# Data for crystals of space group P3m1: locating a given longitudinal speed of sound

Calculations with PBEsol in VASP are used to find, among 12 crystals of space group P3m1, one whose longitudinal speed of sound is 8.1 km/s within 0.1 km/s. Candidates are taken one at a time. Values of the mean nearest-neighbour distance for all candidates, obtained in earlier calculations, are collected in the table below.

| candidate | mean nearest-neighbour distance (Å) |
|---|---|
| MgZn5Se6 | 2.449 |
| MgBeCdS3 | 2.286 |
| Mg4TeSe3 | 2.595 |
| AlB2N3 | 1.592 |
| Al4AsP3 | 2.383 |
| ZnSiN2 | 1.781 |
| Sc2AlGaN4 | 1.962 |
| Al3SbP2 | 2.414 |
| Ta2NbCN2 | 2.211 |
| YScGaN3 | 2.239 |
| AlGaInAs3 | 2.497 |
| Ga2BP3 | 2.156 |

In earlier results for crystals of space group P3m1, a lower longitudinal speed of sound was mostly found where the mean nearest-neighbour distance was larger. This relation, limited to crystals of space group P3m1, is used to select candidates. Beginning with MgBeCdS3, the result is 5.3 km/s. The value is too low. A crystal with a smaller mean nearest-neighbour distance is taken next, Sc2AlGaN4 (1.962 Å), and gives 7.9 km/s. This is too low, so the next candidate has a smaller mean nearest-neighbour distance: ZnSiN2, with 1.781 Å. It gives 8.0 km/s. Being within the tolerance, this crystal satisfies the search, and no further candidates are examined.